The goal is a net spin moment per atom of 0.096 μB for TaNbCo4 (P-3m1), within 0.050 μB, by adjusting the biaxial strain in the (0001) plane. The runs below were done with PBE in GPAW 26.7.0. Of all the settings one might want, only -2, -1, 0, +1 and +2 % can actually be computed.

Starting at 0 %, the calculation gives 0.333 μB.

This is too high. One run does not show which direction to move in, so the second run is at -2 %, giving 0.012 μB.

With the target between the values at -2 % and 0 %, the next setting is -1 %. The result is 0.252 μB.

Between the neighbouring settings -2 % and -1 % the result passes through 0.096 μB, but neither run lands within tolerance, so no setting qualifies. The nearest is -2 %, giving 0.012 μB. A linear estimate between the two places the target near -1.6 %.

The full list of runs, in the order they were carried out, is below.

```
strain (%)  net moment per atom (μB)
0                              0.333
-2                             0.012
-1                             0.252
```